The task is to find one of 10 crystals with the Heusler structure whose elastic constant C12 is 208.7 GPa, within 5.0 GPa. The elastic constant C12 is obtained from calculations with PBEsol in VASP, made for a single candidate at a time. For each of the candidates, the volume per atom has been determined in previous calculations. The values are as follows.

| candidate | volume per atom (Å³) |
|---|---|
| Ni2CuSi | 10.71 |
| YCu2Pb | 18.44 |
| LiCu2Si | 11.50 |
| Ca2AgSb | 25.74 |
| ZrCdAg2 | 18.44 |
| LiAlCu2 | 12.32 |
| InNi2Sb | 15.65 |
| FeCo2Si | 10.65 |
| LiCd2Pt | 16.78 |
| LiZn2Rh | 13.09 |

Earlier results for crystals with the Heusler structure show that those with a larger volume per atom mostly have a lower elastic constant C12. This guides the choice among the candidates.

A first calculation, for ZrCdAg2, gives 111.5 GPa.

This is too low, so a crystal with a smaller volume per atom comes next: FeCo2Si, whose volume per atom is 10.65 Å³. It gives 207.6 GPa.

This meets the target 208.7 GPa within the tolerance, and the search among the crystals concludes after two runs.